This section determines the pressure required for Cu2IrReN6 (R-3) to reach a lattice parameter c of 13.37 Å within 0.02 Å. All runs were performed in VASP at the PBEsol level. No settings other than 0, 4, 8, 12 and 16 GPa are accessible in the calculations.

An initial calculation at 12 GPa resulted in 13.28 Å. It is known that pressure usually shortens the lattice parameters. Because the current value is too low, 4 GPa was chosen next, and it yielded 13.46 Å. Joining the last two results by a straight line puts the target at roughly 8.0 GPa. At 8 GPa, the nearest available setting, the result was 13.36 Å. With this result inside the tolerance, the search was concluded after three runs.

The runs are summarised below in chronological order.

```
pressure (GPa)  c (Å)
12              13.28
4               13.46
8               13.36
```